The target is a mean nearest-neighbour distance of 2.1233 Å ± 0.0300 Å. Among 14 crystals of three elements, candidates are calculated one by one using PBEsol (VASP).

Known values of mean atomic mass for all candidates are as follows.

| candidate | mean atomic mass (u) |
|---|---|
| Al3Co2Rh (P4/mmm) | 50 |
| Al5BiSb4 (R3m) | 83 |
| NiPtSi (Pm) | 94 |
| NaScF4 (R-3m) | 24 |
| Ti2SeS (P2_1/c) | 52 |
| Ta3GaRu2 (P4/mmm) | 136 |
| Cd8Te3Se5 (P3m1) | 105 |
| YAl4N5 (I4/m) | 27 |
| TiPd2Ir (Heusler) | 113 |
| Zn3Ga2Cd3 (Amm2) | 84 |
| CrWO6 (P2_1) | 41 |
| Pb3TeSe2 (P2_1/m) | 151 |
| Sr3TiO5 (I4/mcm) | 43 |
| SrIF (P6_3/mmc) | 78 |

Earlier results for crystals of three elements show that a higher mean atomic mass mostly accompanies a larger mean nearest-neighbour distance. This trend guides the choice of candidates.

The search starts with SrIF: 2.7794 Å.

Since the result is too high, the next candidate has a lower mean atomic mass. YAl4N5, with 27 u, gives 1.9807 Å.

From a linear fit to the last two results, the target corresponds to a mean atomic mass near 36 u. CrWO6, at 41 u, is calculated next: 1.7141 Å.

The value for CrWO6 does not follow the expected dependence on mean atomic mass. The search proceeds with the remaining candidates. To bring the value up, Al3Co2Rh follows, whose mean atomic mass of 50 u is higher. Result: 2.4758 Å.

Linear estimate: mean atomic mass of about 46 u. Among the remaining candidates, Sr3TiO5 (43 u) is nearest and yields 2.1389 Å.

This crystal is therefore identified as the one sought, and no further candidates are examined.